Sought is the share of Ti replaced by Ge that brings the formation energy of TiO2 (P3_221) to -2.546 eV/atom, to within 0.070 eV/atom, as calculated with PBEsol in GPAW 26.7.0. Results can be obtained for 0, 33.3, 66.7 and 100 %, and for no other settings.

Starting at 100 %, the result is -1.633 eV/atom. Result of the first run: too high, at an extreme setting. That leaves the settings on one side only. Next: 33.3 %, which gives -2.526 eV/atom. That result is close enough to the target of -2.546 eV/atom, and the search stops after two runs.